Pressure needed to reach a target band gap in NaMgHBr2 (Pmmm)

For NaMgHBr2 (Pmmm), the question is which pressure gives a band gap of 3.828 eV, within 0.007 eV. Calculations with PBE+D3(BJ), run in Quantum ESPRESSO 7.5, are used to answer it. All structures were first relaxed with PBEsol. Only then were the listed properties calculated, with a different method. The runs were limited to 0, 0.5, 1, 1.5 and 2 GPa, and any answer has to be chosen from among these settings.

At 0 GPa, the starting point, the result is 3.685 eV. Run one used an extreme setting and fell short of the target. With only one direction left to try, 1 GPa came next and gave 3.762 eV. Drawing a straight line through the last two points gives about 1.86 GPa for the target. The nearest setting we can use is 2 GPa. It gives 3.832 eV. The value is within the tolerance, which completes the search after three runs.